## Finding the thickness of a hydrogen-capped film with (0001) faces for a set electron affinity in Si (P6_3/mmc)

At which thickness of a hydrogen-capped film with (0001) faces does the electron affinity of Si (P6_3/mmc) come to 3.82 eV, within 0.01 eV? Calculations with PBE in Quantum ESPRESSO 7.5 answer this. Runs are possible at 6.3, 9.5, 12.6 and 15.8 Å only.

The first run, at 9.5 Å, gives 3.74 eV. The result lies below the target. A second run at 12.6 Å shows the direction and gives 3.82 eV. This lies within the tolerance, so the search stops here.